Calculations with PBE+D3(BJ) in VASP 6.6.1 are used to determine the biaxial strain in the (010) plane at which W3MoSe8 (Imm2) has an in-plane stress of -3.9 GPa, within 0.4 GPa. Calculations are available only at -1.6, -0.8, +0.8 and +1.6 %, so the question can be answered only for these settings.

The search begins at -0.8 %, where the result is -1.9 GPa.

As the result is too high and more stretching needs more tensile stress, the search moves to -1.6 %. That run gives -3.9 GPa.

In total two runs were needed, as this result falls within the tolerance.